The maximum zone-centre phonon frequency without LO shift is to be 563.9 cm⁻¹, within 20.0 cm⁻¹, for one of 8 crystals of space group R-3m. Candidates are calculated singly with SevenNet-0, using SevenNet 0.13.0. From earlier calculations, the mean nearest-neighbour distances of the candidates are as follows.

```
candidate  mean nearest-neighbour distance (Å)
CaZrN2                                    2.33
Zr2Hf3N5                                  2.26
BaZrN2                                    2.43
SrZrN2                                    2.39
CuMo3                                     2.67
Ge2SeS                                    2.77
Ge3Sn3N8                                  2.06
TiSn3Se8                                  2.65
```

In earlier results for crystals of space group R-3m, the mean nearest-neighbour distance and maximum zone-centre phonon frequency without LO shift mostly move in opposite directions, a larger mean nearest-neighbour distance going with a lower maximum zone-centre phonon frequency without LO shift. This shapes the choice.

We begin with Ge3Sn3N8, which gives 737.5 cm⁻¹. Too high. We therefore take CaZrN2, whose mean nearest-neighbour distance is larger (2.33 Å), and obtain 564.9 cm⁻¹. That matches the target within the tolerance, and the search is complete after two runs.